# Choosing the share of Ru replaced by Co for a target Debye temperature in AlRu (CsCl type)

The task is to find the share of Ru replaced by Co at which the Debye temperature of AlRu (CsCl type) reaches 518 K, within 9 K. We answer this with PET-MAD-S 1.6 calculations in UPET 0.3.1. Calculations are limited to this set: 0, 25, 50, 75 and 100 %.

At 25 %, our first calculation gives 564 K.

The value is above the target, but from a single run we cannot tell the direction. A second run at 0 % gives 513 K.

That falls within the tolerance, so the search is finished.